On the biaxial strain in the (0001) plane at which AlIn6Sb3As4 (R3m) attains a set volume per atom

At which biaxial strain in the (0001) plane does the volume per atom of AlIn6Sb3As4 (R3m) come to 32.6 Å³, within 0.1 Å³? Calculations with PBE, run in VASP, are used to answer this. Runs can be performed at the following settings only: -2, -1, 0, +1 and +2 %.

First, 0 % is tried, giving 31.6 Å³.
So far the result is too low. It is known that stretching a crystal usually gives it more volume. The next setting was therefore +1 %, which gave 32.1 Å³.
A linear estimate from the last two runs puts the target near +2.0 %. The closest setting available is +2 %, which gives 32.6 Å³.
The target is reached within the tolerance, and the search is stopped.